Screening of crystals of space group P-3m1 for Young's modulus

Which of 11 crystals of space group P-3m1 has a Young's modulus of 58.07 GPa, within 3.00 GPa? To answer this, the Young's modulus is calculated for one candidate at a time with PET-OMat-S+D3(BJ) in UPET.

Earlier calculations give the volume per atom of each candidate, as listed below.

```
candidate	volume per atom (Å³)
La2O3	16.2
SnBi2Sb2Te7	32.5
Sc2SeS2	26.9
Sc2Zn2S5	18.5
Al2S3	18.1
PtSn2S6	20.7
GaInSe2	27.0
Y2O3	13.5
Sc2O3	11.0
ZrSnSe2S2	23.4
MoSeS	18.6
```

Guided by earlier results for crystals of space group P-3m1, in which a larger volume per atom mostly came with a lower Young's modulus, the search picks its candidates accordingly.

The first candidate is Sc2SeS2, with a calculated Young's modulus of 24.15 GPa. A smaller volume per atom is needed after this low result, and PtSn2S6, at 20.7 Å³, is calculated next, giving 65.69 GPa. According to a linear estimate from the last two results, the target corresponds to a volume per atom of about 21.8 Å³. The nearest remaining candidate is ZrSnSe2S2, at 23.4 Å³, which yields 59.32 GPa. In total three runs were needed to find the crystal that was looked for.